I want to find which of 10 crystals of space group C222 has a lattice parameter a of 5.6682 Å, within 0.0200 Å. I calculate the lattice parameter a for one candidate at a time with SevenNet-l3i5+D3(BJ) in SevenNet.

Candidates with their mean atomic mass, known in advance:

```
candidate	mean atomic mass (u)
Ti2GeO6	29
Zn2BeF6	28
ZrHfTiSnO8	47
ZrSi3O8	25
ZrHfTi2O8	41
Y3AlGa4N8	43
ZrTi3O8	30
TiSi2O6	22
ZrHf3O8	63
ZrGe3O8	36
```

Previous results for crystals of space group C222 link a higher mean atomic mass with a larger lattice parameter a in most cases, and I choose the next candidate with that in mind. I started with TiSi2O6 and got 5.1503 Å. To bring the value up I chose ZrHfTi2O8, whose mean atomic mass of 41 u is higher. Its result is 5.5285 Å. By a straight line through the last two points, the target lies at a mean atomic mass of about 48 u. Of the candidates left, ZrHfTiSnO8 is closest with 47 u. It gives 5.5895 Å. Below target. Next candidate: ZrHf3O8, mean atomic mass 63 u, which is higher. It gives 5.6693 Å. ZrHf3O8 meets the target with 5.6693 Å, after four runs.